The band gap of AlGaSbAs (P3m1) should come to 1.534 eV, within 0.020 eV. I search over the share of Sb replaced by P, with r2SCAN in VASP. Runs are possible at 0, 33.3, 66.7 and 100 % only.

First run, at 0 %: 0.694 eV.

I started at one end of the available settings and the value was too low. Every remaining setting lies on one side. With 33.3 % the value is 1.242 eV.

Drawing a straight line through the last two results, I expect the target at about 51 %. At 66.7 %, the nearest setting, the result is 1.478 eV.

Closer, not there yet. I continue to 100 % and get 1.523 eV.

This is close enough to 1.534 eV. The search ends after four runs.